Finding the shear strain between [100] and [010] that gives MoSiGe (Cmcm) a chosen mean nearest-neighbour distance

Our target is a mean nearest-neighbour distance of 2.6314 Å for MoSiGe (Cmcm), with a tolerance of 0.0005 Å. The setting we vary is the shear strain between [100] and [010], and each run uses PBE in VASP. The workflow can run calculations only at 0, +1.12, +2.25 and +3.38 %.

Our first setting is +2.25 %. The result is 2.6373 Å.

The result lies above the target. A second run at +1.12 % is needed to find the direction, and it gives 2.6411 Å.

From a straight line through the last two points, the target should lie near +4.0 %. The nearest setting we can use is +3.38 %, and it gives 2.6316 Å.

That is close enough to 2.6314 Å to fall within the tolerance, and the search stops after three runs.

The runs from this workflow are gathered in the table below, in the order of execution.

| strain (%) | mean nearest-neighbour distance (Å) |
|---|---|
| 2.25 | 2.6373 |
| 1.12 | 2.6411 |
| 3.38 | 2.6316 |